Setting the share of Hg replaced by Zn to match a wanted mean nearest-neighbour distance for Cd4Hg2Se5S (Cm)

At what share of Hg replaced by Zn does Cd4Hg2Se5S (Cm) reach a mean nearest-neighbour distance of 2.53 Å, to within 0.01 Å? To find out, we run r2SCAN calculations in the unnamed plane-wave code at several settings. You can choose from 0, 25, 50, 75 and 100 %. Other settings cannot be run.

We start at 100 % and get 2.50 Å. With the first run at the end of the range already too low, every remaining candidate lies on one side. The workflow picks 50 % and obtains 2.55 Å. Going by a straight line through the two latest results, the target should be at roughly 70 %. So we take 75 %, the nearest available, and obtain 2.53 Å. This meets the target within the tolerance. The search took three runs in total.